Our goal is a density of 6.16 g/cm³ for GaInAsN (R3m), within 0.01 g/cm³, and the setting we can change is the strain along [11-20] under uniaxial stress. We find it by running PBEsol calculations in VASP. We cannot choose any setting we like here. The only ones we can run are -3, -1.5, 0, +1.5 and +3 %.

To start, we run the calculation at 0 %. It gives 6.08 g/cm³. Let us use what we know from physics. The current value is too low, and stretching a crystal usually lowers its density. That points us toward −1.5 %, and the calculation gives 6.12 g/cm³. A straight line through the last two runs reaches the target at about −3.0 %. The nearest setting available is −3 %, and it gives 6.16 g/cm³. This is close enough to the target of 6.16 g/cm³, so the search ends after three runs.

Here is a summary of each run in this example, in the same order as they were carried out.

\begin{tabular}{lr}
\hline
strain (\%) & density (g/cm³) \\
\hline
0 & 6.08 \\
-1.5 & 6.12 \\
-3 & 6.16 \\
\hline
\end{tabular}